The aim is the biaxial strain in the (110) plane giving PtRh (P4/mmm) an in-plane stress of -2.31 GPa, within 0.50 GPa, found by optB88-vdW calculations in SIESTA 5.4.2. The computed data cover only the settings -1.6, -0.8, +0.8 and +1.6 %.

At -1.6 % the result is -5.56 GPa. With the current value too low, the search moves to -0.8 %, because more stretching needs more tensile stress. This setting gives -2.56 GPa. This meets the target within the tolerance and concludes the search.